A search among crystals that contain tellurium for a chosen band gap

This search aimed to find, among 12 crystals that contain tellurium, one whose band gap came within 0.070 eV of 1.162 eV. Each candidate was calculated in turn with PBEsol using VASP. Before the search, the formation energy of every candidate was available from earlier work, and these values were tabulated as follows.

```
candidate,structure,formation energy (eV/atom)
InPbBiTe4,I-4m2,-0.13
TiMo2SnTe8,C2/m,-0.23
RbTlTe,Pnma,-0.61
Cd2Hg4Sn2Te7S,I4/mmm,-0.16
NaLiTe,Pnma,-0.99
Mg4ZnCd3Te8,R3m,-0.59
Rb2TeI3Cl3,R3m,-1.13
Mg3Zn3Te2Se4,Cm,-0.80
PtWTe4,P-3m1,-0.05
SnPb6Te7,R-3,-0.36
Cd3TeSe2,P2/m,-0.38
YAgTe2,P-42_1m,-0.91
```

Earlier results for crystals that contain tellurium showed that those with a higher formation energy mostly had a smaller band gap, and this guided the choice of candidates. For the first candidate, Mg3Zn3Te2Se4, the calculation gave a band gap of 1.441 eV. The result was too high. A candidate with a higher formation energy was therefore chosen, RbTlTe at -0.61 eV/atom, and it gave 1.139 eV. This crystal therefore matched the target of 1.162 eV, and the search was complete after two runs.